**Thickness of a film with (10-10) faces as a means of setting the minimum direct gap of ZnS (P6_3mc)**

Using the unnamed code and PBE, a series of runs was performed on ZnS (P6_3mc) to locate the thickness of a film with (10-10) faces at which its minimum direct gap equals 1.821 eV within 0.009 eV. Only the following settings can be computed: 6.7, 10, 13.3 and 16.7 Å.

The search begins at 10 Å, where the result is 1.915 eV. This is above the target. Since a single run does not show which direction to take, a second run is made at 13.3 Å, giving 1.845 eV. Moving in the same direction, the search continues at 16.7 Å, as the previous step fell short. The result is 1.823 eV. The tolerance is satisfied with this run, which concludes the search after three runs.